Screening of crystals that contain titanium for a target mean nearest-neighbour distance

Among 12 crystals that contain titanium, the aim was to find one with a mean nearest-neighbour distance of 2.60 Å within 0.03 Å. The mean nearest-neighbour distance was calculated for one candidate at a time with PBEsol in GPAW 26.7.0.

For all candidates, the mean atomic mass had been determined previously. The values are listed below.

```json
[
  {"candidate": "CaTi2S4 (P2/m)", "mean atomic mass (u)": 37.72},
  {"candidate": "Ti3MoSi3Ge (Pm)", "mean atomic mass (u)": 49.55},
  {"candidate": "TiAlN2 (P3m1)", "mean atomic mass (u)": 25.72},
  {"candidate": "Ti3PtSi4 (Pm)", "mean atomic mass (u)": 56.38},
  {"candidate": "TiVSiGe (Pmmm)", "mean atomic mass (u)": 49.88},
  {"candidate": "HfTiN2 (P-3m1)", "mean atomic mass (u)": 63.59},
  {"candidate": "LaTi2BiO6 (R32)", "mean atomic mass (u)": 53.96},
  {"candidate": "Ti3Au (Pm-3n)", "mean atomic mass (u)": 85.14},
  {"candidate": "SrCaTi2O6 (Fm-3m)", "mean atomic mass (u)": 31.94},
  {"candidate": "Cs2TiCu2Se4 (P4_2/mcm)", "mean atomic mass (u)": 84.07},
  {"candidate": "Ti4Ta4CN7 (Amm2)", "mean atomic mass (u)": 64.08},
  {"candidate": "TiFeO3 (R3c)", "mean atomic mass (u)": 30.34}
]
```

The choice was guided by earlier results for crystals that contain titanium, in which a higher mean atomic mass mostly went with a larger mean nearest-neighbour distance. Starting with TiAlN2, we obtained 1.93 Å. The next candidate, Ti4Ta4CN7, was chosen for its higher mean atomic mass of 64.08 u, because the previous value was too low. It gave 2.12 Å. The result was too low, so a crystal with a higher mean atomic mass was chosen next: Ti3Au, with a mean atomic mass of 85.14 u. It gave 2.60 Å. This value agreed with the target of 2.60 Å within the tolerance, and the crystal was taken as the one sought.